### A wanted volume per atom for BaCaAu2Si2 (Pmm2): finding the right strain along [001] under uniaxial stress

In this example, the strain along [001] under uniaxial stress is sought at which the volume per atom of BaCaAu2Si2 (Pmm2) reaches 23.84 Å³, within 0.02 Å³. The question is answered by calculations with PET-OMAD-S in UPET. The choice of settings is limited, since a run can be set up only at -4.5, -3, -1.5 and 0 %.

A value of 23.98 Å³ is found in the first run, which is made at 0 %. A value that is too high has been obtained. As stretching a crystal usually gives it more volume, the next run is made at -3 %. This run yields 23.81 Å³. The target is enclosed by the results at -3 % and 0 %. For this reason -1.5 %, between them, is tried next. It gives 23.90 Å³. No available setting gives a result within the tolerance. The target, 23.84 Å³, falls between the results of -3 % and -1.5 %, which are adjacent settings. Of these, -3 % comes closest, with 23.81 Å³. If a straight line is drawn between the two results, it meets the target at roughly -2.5 %.